# Crystals that contain sodium screened by volume per atom

The aim was to find which of 10 crystals that contain sodium had a volume per atom of 14.13 Å³, within 1.00 Å³. The volume per atom was calculated with PBE in VASP, one candidate at a time.

The candidates and their known values of mean atomic mass were as follows.

| candidate | mean atomic mass (u) |
|---|---|
| Na2Pd (P-3m1) | 50.80 |
| Na2ZrO2 (P-3m1) | 33.84 |
| NaH (P-1) | 12.00 |
| Ba2Na (I4_1/amd) | 99.22 |
| NaSr2 (P6/mmm) | 66.08 |
| NaB4 (P3m1) | 13.25 |
| NaCu (WC type) | 43.27 |
| Na3B (P6/mmm) | 19.95 |
| Na3ZrB (Pm-3m) | 34.20 |
| Rb3NaH (Pm-3m) | 56.08 |

In earlier results for crystals that contain sodium, those with a higher mean atomic mass had mostly shown a larger volume per atom. The candidates were selected on this basis. Calculation began with Na2Pd, whose volume per atom came out at 22.71 Å³. This was too high, so a crystal with a lower mean atomic mass came next: Na3ZrB, with 34.20 u. It gave 24.88 Å³. Against the rule of thumb, the result for Na3ZrB lay further from the target than before. The mean atomic mass thus did not account for everything, and the search proceeded. Since the value was above the target, the search moved to a lower mean atomic mass with Na3B, at 19.95 u, which gave 28.43 Å³. Na3B did not follow the expected trend. Its result lay further from the target, showing that more than the mean atomic mass mattered, and the search continued from there. A result that high called for a lower mean atomic mass. The next candidate, NaH, with a mean atomic mass of 12.00 u, gave 14.14 Å³. After four runs, NaH was found to meet the target of 14.13 Å³, with 14.14 Å³.